At which biaxial strain in the (100) plane does the in-plane stress of K2Hg3Ge2S8 (C2) reach -0.20 GPa, within 0.03 GPa? To answer this, we ran PBEsol calculations in GPAW. Runs exist for -1, -0.5, +0.5 and +1 % and for no other settings.

Starting at -1 %, we get -0.30 GPa.

The value so far is too low. Since more stretching needs more tensile stress, the next setting to try is +0.5 %, which gives 0.13 GPa.

From the last two runs, a linear estimate gives roughly -0.65 %. The next run is at -0.5 %, the nearest available, and gives -0.14 GPa.

The results for -1 % and -0.5 % bracket the target of -0.20 GPa, and there is no setting between them. Neither is within the tolerance, so the search stops without a match. The nearest result is -0.14 GPa, from -0.5 %. Connecting the two results by a straight line, the target is met at about -0.69 %.